On the biaxial strain in the (0001) plane required for a prescribed volume per atom of Ti3Co3SiGe2 (P-6)

Calculations with PBE in CP2K are used to find the biaxial strain in the (0001) plane at which the volume per atom of Ti3Co3SiGe2 (P-6) is 13.25 Å³, within 0.03 Å³. Within the present scheme, calculations are possible exclusively at -2, -1, 0, +1 and +2 %.

A first calculation at 0 % gives 13.55 Å³.
The current value is too high. It is known that stretching a crystal usually gives it more volume. The search therefore moves to -1 %, which yields 13.40 Å³.
From a linear estimate based on the last two runs, the target lies at about -2.0 %. The next run is therefore made at -2 %, the nearest available setting, and gives 13.26 Å³.
Since this is within the tolerance, the search terminates here, having required three runs.